Tuning the mean nearest-neighbour distance of Zn4CdSe3S2 (R3m) through the biaxial strain in the (0001) plane

At which biaxial strain in the (0001) plane does the mean nearest-neighbour distance of Zn4CdSe3S2 (R3m) come to 2.3811 Å, within 0.0020 Å? This is determined here by calculations with r2SCAN, carried out in VASP 6.6.1. Runs can be performed at -2.4, -1.2, 0, +1.2 and +2.4 %, and at no settings in between.

At -1.2 %, the first calculation gives a value of 2.3909 Å. At this point the result is too high. It is known that stretching a crystal usually moves its atoms apart. This points the search toward -2.4 %, where the value is 2.3806 Å. Since this falls within the tolerance, the search is finished.